The density of crystals of space group R3m that contain phosphorus and how to select by it

The task is to pick from 11 crystals of space group R3m that contain phosphorus the one whose density comes within 0.100 g/cm³ of 2.752 g/cm³. Calculations with LDA in VASP are run for one candidate at a time.

For each candidate we already know the mean atomic mass, as shown in the following table.

| candidate | mean atomic mass (u) |
|---|---|
| Al2InBP4 | 37.94 |
| Al4AsP3 | 34.47 |
| In4SbAs2P | 95.23 |
| AlGa4As3P2 | 59.26 |
| Al2Ga2In3P7 | 53.91 |
| AlIn4As2P3 | 72.90 |
| AlInP2 | 50.94 |
| Al3BP4 | 26.96 |
| B4Sb2AsP | 49.08 |
| Al7AsP6 | 32.12 |
| Sc3PO7 | 25.26 |

Earlier results for crystals of space group R3m that contain phosphorus show that those with a higher mean atomic mass mostly have a higher density, and we use this to guide the choice among the candidates. The search opens with In4SbAs2P, whose density is 5.590 g/cm³. We are above the target and therefore move to a lower mean atomic mass. For Al2InBP4, at 37.94 u, we find 3.308 g/cm³. Since the result is too high, we choose Al3BP4, whose mean atomic mass of 26.96 u is lower. The calculation gives 2.491 g/cm³. If the last two results are joined by a straight line, the target falls at a mean atomic mass of about 30.47 u. The remaining candidate closest to this is Al7AsP6, with 32.12 u, and we find 2.604 g/cm³. A straight line through the last two results puts the target at a mean atomic mass of about 38.88 u. Of the candidates left, Al4AsP3 comes nearest with 34.47 u, and it gives 2.763 g/cm³. The result meets the condition, so this is the crystal sought, found after five runs.